For Cs3Rb (Fm-3m), the biaxial strain in the (111) plane giving a density of 2.01 g/cm³, with a tolerance of 0.01 g/cm³, was searched for. The calculations were carried out at the PBEsol level using ABINIT. No runs can be carried out except at -2, -1, 0, +1 and +2 %.

Initially, 0 % was used, and 1.98 g/cm³ was obtained. A value that is too low has been obtained up to this point. Since stretching a crystal usually lowers its density, the setting -2 % is selected next, and the result is 2.04 g/cm³. A linear estimate from the two most recent runs gives about -1.0 %. Since -1 % is the nearest available setting, it was used. The result was 2.01 g/cm³. The target of 2.01 g/cm³ is thus met within the tolerance, and the search is ended after three runs.